We seek the biaxial strain in the (0001) plane at which ScFeBi2O6 (R3) has a band gap of 0.858 eV, to within 0.005 eV, and we use PBEsol in VASP to find it. We can run the calculation only at -1, 0, +1 and +2 %.

We start the search at 0 %, which gives 0.828 eV. This value is too low, and one run does not tell us which way to go, so we add a second run at +2 %. It gives 0.882 eV. A straight line through the two latest runs meets the target near +1.1 %. The closest setting on offer is +1 %. It returns 0.861 eV. This meets the target 0.858 eV within the tolerance and ends the search after three runs.

All runs from the preceding discussion appear in the table below in the order of their execution.

```
strain (%)  band gap (eV)
0                   0.828
2                   0.882
1                   0.861
```